## A screen of films that contain selenium for a chosen ionisation energy

This search asks which of 15 films that contain selenium reaches an ionisation energy of 4.79 eV, within 0.09 eV. The ionisation energy is computed for a single candidate at each step, with r2SCAN in the unnamed plane-wave code. We took structures that had already been relaxed with PBEsol.

The table below lists the band gap for every candidate, taken from earlier calculations.

<table>
<tr><th>candidate</th><th>crystal structure</th><th>film</th><th>band gap (eV)</th></tr>
<tr><td>Mg5Se2S3(010)</td><td>Cm</td><td>8.2 Å</td><td>3.6</td></tr>
<tr><td>Hf2SeO3(001)</td><td>–</td><td>10 Å, Se at the surface</td><td>2.6</td></tr>
<tr><td>Pb4TeSe2S(110)</td><td>P4mm</td><td>15.4 Å</td><td>0.6</td></tr>
<tr><td>HfTiSe4(010)</td><td>Pc</td><td>19.4 Å</td><td>0.5</td></tr>
<tr><td>ZnHgSeS(11-20)</td><td>R3m</td><td>8.1 Å</td><td>1.6</td></tr>
<tr><td>InAgSe2(100)</td><td>P4/nmm</td><td>7.9 Å</td><td>0.2</td></tr>
<tr><td>Zn5TeSe2S2(010)</td><td>Imm2</td><td>8.0 Å</td><td>2.0</td></tr>
<tr><td>ZrSe2(100)</td><td>P2_1/c</td><td>19.2 Å</td><td>0.5</td></tr>
<tr><td>MgCdSeS(11-20)</td><td>P3m1</td><td>8.3 Å</td><td>2.9</td></tr>
<tr><td>GeBi2Te2Se2(10-11)</td><td>R-3m</td><td>3.6 Å</td><td>0.3</td></tr>
<tr><td>ZnHg4Te4Se(11-20)</td><td>R3m</td><td>6.7 Å</td><td>1.1</td></tr>
<tr><td>Pb2SeS(10-10)</td><td>R-3m</td><td>6.1 Å</td><td>0.2</td></tr>
<tr><td>Sn3Te2Se(10-10)</td><td>P-3m1</td><td>15.1 Å</td><td>0.2</td></tr>
<tr><td>ZnBe2CdTe3Se(010)</td><td>Cm</td><td>10.3 Å</td><td>2.3</td></tr>
<tr><td>PbSe(110)</td><td>rock salt</td><td>17.5 Å</td><td>0.9</td></tr>
</table>

Earlier results for films that contain selenium show that those with a larger band gap mostly have a higher ionisation energy. We use this to guide the choice. Our first calculation is for Sn3Te2Se(10-10), and it gives an ionisation energy of 4.27 eV. We need to go up, so we try a larger band gap: PbSe(110) at 0.9 eV, which gives 4.76 eV. That meets the target of 4.79 eV, and this crystal is the one we were after.